For Cs2CuAsBr6 (P4/mmm), the lattice parameter c should come to 10.3868 Å, within 0.0300 Å. Calculations with PBEsol in CP2K determine the pressure needed. Calculations are available only at the following settings: 0, 1.5, 3 and 6 GPa.

We start at 0 GPa and obtain 10.7272 Å. So far the result is too high. It is known that pressure usually shortens the lattice parameters. The search therefore continues with 1.5 GPa and obtains 10.5246 Å. A straight line through the last two runs reaches the target at about 2.5 GPa. The nearest available setting is 3 GPa, which gives 10.3798 Å. The search is complete, since the result now meets the target of 10.3868 Å within the tolerance. It used three runs.

For reference, the runs are repeated below in the sequence in which they were performed.

| pressure (GPa) | c (Å) |
|---|---|
| 0 | 10.7272 |
| 1.5 | 10.5246 |
| 3 | 10.3798 |